Using MACE-MPA-0 in MACE, we will search for the share of Si replaced by Ge at which the lattice parameter a of Co2PdPtSi4 (Pm) comes to 5.55 Å, allowing a deviation of 0.01 Å. Before you choose, check which settings are available. The calculations exist only for 0, 25, 50, 75 and 100 %.

Our first try is at 25 %, and it gives 5.33 Å. That is too low. With only one run, we do not yet know which way to go, so a second run is made at 75 %. It gives 5.47 Å.

The direction was right, yet the step was too small. Going on to 100 % gives 5.55 Å. We are now within the tolerance, which ends the search after three runs.